Which of 11 crystals of space group I-4m2 that contain nickel has a Young's modulus of 217.57 GPa, within 6.00 GPa? The Young's modulus is calculated with PET-OMat-S in UPET 0.3.1, one candidate at a time. Each candidate's volume per atom, as found in earlier calculations, appears in the table below.

```
candidate	volume per atom (Å³)
CaCoNiSi2	15.14
CaCoNiGe2	16.55
CsFeNiAs2	22.36
Li2NiCuO4	8.66
NiCu2Ag	12.96
Ni3Pt3Si2Ge	14.67
HfCoNiSi2	13.44
NiPtGe	15.44
CaCoNiSn2	20.66
Ni2PdPt	13.27
FeCoNi2	11.02
```

Earlier results for crystals of space group I-4m2 that contain nickel show that those with a larger volume per atom mostly have a lower Young's modulus. This guides the choice among the candidates.

The search starts with Ni2PdPt, which gives 177.43 GPa. The result is too low. A crystal with a smaller volume per atom follows, FeCoNi2 at 11.02 Å³, and gives 221.60 GPa. This is the crystal that was looked for, and the search stops here.